At which strain along [100] under uniaxial stress does the transverse strain of FeNiB2 (Pmn2_1) come to 0.62 %, within 0.06 %? This is determined here by calculations with PBE, carried out in VASP. Only the settings -1.5, -0.75, +0.75 and +1.5 % were available for the runs.

At +0.75 %, the first calculation gives a value of -0.28 %. At this point the result is too low. It is known that a crystal that is stretched in one direction usually shrinks across it. This points the search toward -0.75 %, where the value is 0.31 %. A linear estimate from the last two results places the target near -1.54 %, so the next run is at -1.5 %, the closest available setting. It yields 0.64 %. That value is close enough to the target of 0.62 %, and no further runs are needed.